We ask what biaxial strain in the (0001) plane brings the minimum direct gap of MoSe2 (P6_3/mmc) to 1.464 eV, allowing a deviation of 0.020 eV. The answer is sought through calculations with PBE+D3(BJ) in VASP. It should be kept in mind that the available settings are restricted to 0, +1.2, +2.4 and +3.6 %, and no calculation can be performed between or beyond them.

The first run, at +1.2 %, gives 1.345 eV. Being too low, this calls for a change of setting, but its direction cannot be told from one run. A second run at +2.4 % gives 1.241 eV.

A straight line through the last two runs reaches the target at about -0.2 %. The nearest available setting is 0 %, which gives 1.458 eV. This lies within the tolerance, and the search ends here.